Finding the biaxial strain in the (0001) plane that gives WMoSi2C4 (P3m1) a chosen strain normal to the plane

We want to know at which biaxial strain in the (0001) plane the strain normal to the plane of WMoSi2C4 (P3m1) comes to 0.713 %, allowing a deviation of 0.070 %. Calculations with PET-OMAD-S in UPET 0.3.1 give the answer. You may choose only among -1, -0.5, +0.5 and +1 %, since no other settings can be run.

The search begins with a run at -0.5 %, which gives 0.333 %. To correct a value that is too low, we use the fact that a crystal that is stretched in a plane usually gets thinner across it. This leads to -1 %, and the run gives 0.668 %. Since this is close enough to 0.713 %, the search is complete.